I looked for the strain along [11-20] under uniaxial stress at which the minimum direct gap of GaAlP2 (P3m1) hits 2.438 eV (tolerance 0.006 eV), using HSE06@PBE in GPAW 26.7.0. Relaxation was done separately, with PBE. Runs are only available at -1.5, -0.75, 0, +0.75 and +1.5 %.

A first run at -1.5 % gives 2.455 eV.

The value from the first run, at the edge of the available settings, is too high. That leaves one direction only, and 0 % gives 2.436 eV.

That is within the tolerance, so the search stops here.

An interpolation between the runs puts exactly 2.438 eV at about -0.158 %.